Calculations with CHGNet 0.3.0 in the chgnet package are used to find, among 13 crystals that contain indium, a crystal whose maximum zone-centre phonon frequency without LO shift equals 470.02 cm⁻¹ to within 30.00 cm⁻¹. Only one candidate is calculated at a time.

The candidates are listed below together with their mean atomic masses, which are known in advance.

```
candidate    structure  mean atomic mass (u)
Ca2VInO6        P2_1/c                  34.2
Ti2InC        P6_3/mmc                  55.6
LuIn3       Cu3Au type                 129.9
InCd           WC type                 113.6
In2Te3            Imm2                 122.5
InAs       zinc blende                  94.9
GaIn3N4             Pm                  58.8
NbIn2SbO8           P2                  47.7
InFe2BiO6           R3                  53.1
InAgMo2O8          I-4                  45.2
GaInCuO4           R3m                  44.6
GaInSb2            R3m                 107.0
MgGaInO4           R3m                  39.0
```

Earlier results for crystals that contain indium show that those with a higher mean atomic mass mostly have a lower maximum zone-centre phonon frequency without LO shift. This was used to guide the choice of candidates.

Starting with InFe2BiO6, a value of 544.30 cm⁻¹ is obtained. With the result above the target, Ti2InC is selected next for its higher mean atomic mass of 55.6 u. This yields 467.58 cm⁻¹. This crystal is thus the one sought, and no further candidates were calculated. In total, two runs were made.